Adjustment of pressure to reach the required density of GeO2 (P3_221)

Calculations with AM05 in Quantum ESPRESSO 7.5 were run to find the pressure that brought the density of GeO2 (P3_221) to 4.613 g/cm³ within 0.020 g/cm³. The calculations could be set up at 0, 1.5, 3 and 4.5 GPa and at no other settings.

The search started at 0 GPa, which gave 4.133 g/cm³. Because pressure raises the density, and because the value so far was too low, the search continued with 3 GPa. This run gave 4.454 g/cm³. A straight line through the last two runs reached the target at about 4.5 GPa. The nearest available setting was 4.5 GPa, which gave 4.599 g/cm³. That value lay within the tolerance, and the search was closed.

A complete log of the runs, in order of execution, follows.

```json
[
  {"pressure (GPa)": 0, "density (g/cm³)": 4.133},
  {"pressure (GPa)": 3, "density (g/cm³)": 4.454},
  {"pressure (GPa)": 4.5, "density (g/cm³)": 4.599}
]
```